We wish to determine the biaxial strain in the (100) plane for which Th3Si2 (P4/mbm) has a density of states near the Fermi level of 0.87 states/eV per atom, allowing a tolerance of 0.01 states/eV per atom. Each trial is a calculation with PBEsol, carried out in the unnamed plane-wave code. Runs may be carried out at -2, -1, 0, +1 and +2 %, and at no other settings.

Starting at 0 %, we obtain 0.81 states/eV per atom. The value falls short of the target, but one run does not tell us which way to proceed. We therefore try +1 %, which gives 0.84 states/eV per atom. From a linear estimate based on the last two runs, the target should be reached at about +2.0 %. The run at +2 %, the nearest possible setting, gives 0.87 states/eV per atom. This agrees with the target within the tolerance, and the search concludes.